The task is set for ZrHfSnS6 (P3m1). At which pressure does its lattice parameter a come to 4.396 Å, within 0.005 Å? Calculations with PBE in VASP are used to answer this. The runs are limited to 0, 2, 4, 6 and 8 GPa.

First, 0 GPa is tried. It gives 4.474 Å. The present value is too high. The side to search is set by a known relation: pressure usually shortens the lattice parameters. Accordingly 2 GPa is used. It yields 4.445 Å.

By a linear estimate, about 5.4 GPa is needed. This is rounded to 6 GPa. There, 4.398 Å is obtained. This lies within the tolerance of the target. The search is finished after three runs.